We used VASP with PBEsol to work out which biaxial strain in the (10-10) plane gave Cd5SeS4 (R3m) a density of 5.094 g/cm³, allowing 0.007 g/cm³ either way. Only the settings -1.6, -0.8, 0, +0.8 and +1.6 % are admissible for the calculations.

To begin with we ran at +1.6 %, and the result was 4.949 g/cm³. At this point the value was too low. We knew that stretching a crystal usually lowers its density, so we moved to +0.8 %, which gave 4.983 g/cm³. From the last two runs, a linear estimate gave about -1.81 %. We could not run exactly there, so we took -1.6 % and got 5.090 g/cm³. That landed within the tolerance, which ended the search.